At which biaxial strain in the (0001) plane does the in-plane stress of SiGe3 (P3m1) reach 1.034 GPa, within 0.200 GPa? Calculations with PET-OMat-S in UPET can answer this. Runs were possible at a fixed set of settings only. These were -1.5, -0.75, +0.75 and +1.5 %.

At +1.5 %, the calculation gives 2.240 GPa.

The search tries -0.75 % next and gets -1.245 GPa. The reason for this choice is simple. The value was too high, and more stretching needs more tensile stress.

Fitting a straight line to the last two runs gives about +0.72 %. So the next run is at +0.75 %. It gives 1.163 GPa.

This is close enough to the target of 1.034 GPa. The search stops after three runs.